## Finding the biaxial strain in the (100) plane that gives LiTaO3 (Cmcm) the wanted minimum direct gap

The question for LiTaO3 (Cmcm) is which biaxial strain in the (100) plane puts its minimum direct gap at 5.39 eV, allowing 0.01 eV either way. We find out with HSE06 calculations in VASP. Before these calculations, the structures were relaxed with a different method, PBEsol. Only the settings -3, -2, -1 and 0 % were available for the calculations.

We start at 0 %, which gives 5.35 eV. Our first run used the outermost setting there is, and the value it gave is too low. That leaves just one side to explore, so we move on to -1 %, which yields 5.39 eV. Since the result now agrees with the target within the tolerance, no further runs are needed.